Among 10 crystals of four elements, one was sought whose transverse speed of sound came to 2.321 km/s, to within 0.050 km/s. The candidates were calculated one by one with PET-OMat-S, using UPET 0.3.1.

Values of the mean nearest-neighbour distance, known for each candidate from earlier work, are given in the table below.

```
candidate     structure  mean nearest-neighbour distance (Å)
TaFeNiPt           P4mm                                 2.61
Cr2W2PN3           P3m1                                 2.14
Nb2Mo2Se3S3          Pm                                 2.48
Al3Ga3In2As8         C2                                 2.50
ZrV2MoSi4          Pmm2                                 2.56
MnIn2FeO6         P-6m2                                 2.03
Na2CoPbO4          C2/m                                 2.23
Hf2VNiSi4            Pm                                 2.44
Cd3Ge3B2C2        P-6m2                                 2.22
AlGa6P4N3           R3m                                 2.12
```

For crystals of four elements, earlier work had found that the transverse speed of sound tended to be lower when the mean nearest-neighbour distance was larger. This served as a guide in choosing candidates. Starting with Nb2Mo2Se3S3, the calculation gave 2.633 km/s. The value lay above the target. The next candidate therefore had a larger mean nearest-neighbour distance: ZrV2MoSi4, with 2.56 Å, which gave 3.032 km/s. Contrary to the rule of thumb, ZrV2MoSi4 gave a value further from the target. The mean nearest-neighbour distance was thus not the only factor, and the search continued. Since the result was too high, the search moved to TaFeNiPt, a crystal with a larger mean nearest-neighbour distance of 2.61 Å. Its value was 2.304 km/s. This crystal matched the target, and the search was complete after three runs.